Problem: determine the pressure that gives Sr2Hf2TeO5 (I422) a lattice parameter c of 9.53 Å ± 0.01 Å. Method: PBEsol, as run in VASP. Calculations are available only at the following settings: 0, 2, 4 and 6 GPa.

At 0 GPa, the starting point, the result is 9.71 Å.

The current value is too high, and pressure usually shortens the lattice parameters. Accordingly, 4 GPa is chosen next. It gives 9.59 Å.

A linear estimate gives about 6.0 GPa. The next run uses the nearest available setting, 6 GPa, and yields 9.54 Å.

The target is reached within the tolerance after three runs, and the search ends here.